**Looking through crystals that contain silicon for the right volume per atom**

Which of the 13 crystals that contain silicon has a volume per atom of 10.64 Å³, give or take 0.50 Å³? I checked one candidate at a time with rSCAN calculations in GPAW 26.7.0.

For guidance I had the mean atomic mass of all candidates already, as in this table.

| candidate | structure | mean atomic mass (u) |
|---|---|---|
| SiGe | P-6m2 | 50 |
| SiGe3 | P3m1 | 61 |
| YInSi2O7 | C2 | 34 |
| Si2GeSnO8 | Immm | 31 |
| MoSi2 | I4/mmm | 51 |
| CoSi | P2_13 | 44 |
| Si3Ge | P-4m2 | 39 |
| SiC | zinc blende | 20 |
| NiMoSi | half-Heusler | 61 |
| Ni2AuPtSi2 | P3m1 | 94 |
| SiC | WC type | 20 |
| CoSi | zinc blende | 44 |
| SrSiO3 | cubic perovskite | 33 |

Among crystals that contain silicon, a higher mean atomic mass has mostly gone with a larger volume per atom in earlier results. That steered which candidate I picked next.

Starting with MoSi2, I got a volume per atom of 13.42 Å³.

The value was above the target. Going to a lower mean atomic mass meant Si3Ge, at 39 u, which gave 20.75 Å³.

That moved away from the target. So for Si3Ge the mean atomic mass alone doesn't decide it. With the result too high, SiC (zinc blende) came next because of its lower mean atomic mass (20 u). It gave 10.33 Å³.

This one fits, and the search ended after three runs.